A search over share of Si replaced by Sn for the wanted lattice parameter a of PtSi (Pnma)

Take PtSi (Pnma). We change its share of Si replaced by Sn until the lattice parameter a is 5.64 Å, within 0.01 Å. The calculations are r2SCAN, done in the unnamed plane-wave code. Nothing between the listed points is computed. The available settings are 0, 6.25, 12.5 and 25 %.

The search begins at 0 %, which gives 5.62 Å. At the extreme setting used first, the computed value is too low. The remaining settings lie on a single side, and 6.25 % is taken next. It gives 5.67 Å. We have bracketed 5.64 Å between 0 % and 6.25 %. There is no setting between these two. Neither result is close enough. The best we have is 0 %, at 5.62 Å. Interpolating linearly, the target would sit at about 2.5 %.